This section seeks, among 13 crystals of four elements, a crystal whose shear modulus equals 84 GPa to within 3 GPa, with each candidate calculated in turn using PET-OMat-S as implemented in UPET. As a starting point, the table below collects the mean nearest-neighbour distance of each candidate, as obtained in earlier calculations.

```
candidate	structure	mean nearest-neighbour distance (Å)
ZrHfSi3Ge	Cm	2.60
NbCo6Si2Ge4	P-6m2	2.41
Ti3CoSi3Ge	Pm	2.46
AlGaIn2O6	P-6m2	1.98
Li6Sb2SeS5	P1	2.49
Rb2CdSnI6	P4/m	3.21
TiNi2WSi4	P2/m	2.41
TiNbCoSi2	I-4m2	2.44
Cd3CoCu3Ag	P4mm	2.67
Si4GeSn2C5	Pm	1.97
MnFePdPt	Pmm2	2.69
TaWSi2C4	P3m1	1.95
AlGaFe4Co6	I4/mmm	2.46
```

Among crystals of four elements, a larger mean nearest-neighbour distance has mostly gone together with a lower shear modulus in earlier results, which provides a guide for the search. For the first candidate, AlGaIn2O6, the result is 80 GPa. This falls short of the target, and the search therefore turns to a crystal with a smaller mean nearest-neighbour distance, namely TaWSi2C4 (1.95 Å). Its result is 82 GPa. It follows that this is the crystal being looked for, found after two runs.